Here's a search for the share of P replaced by As at which InP (zinc blende) has a mean nearest-neighbour distance of 2.5811 Å (tolerance 0.0040 Å). All runs are r2SCAN, done in GPAW 26.7.0. Runs are limited to 0, 25, 50, 75 and 100 %, and no other settings are available.

First run: 100 %, giving 2.6405 Å. That first value was too high, and because it came from the setting at the edge of the range, there's just one direction left to try. 75 % came next and gave 2.5980 Å. Still not there, though the change went the right way. The next run, at 25 %, gives 2.5693 Å. From the last two runs, a linear estimate gives about 46 %. The next run is at 50 %, the closest setting available, and it gives 2.5838 Å. That's within the tolerance, so the search is done.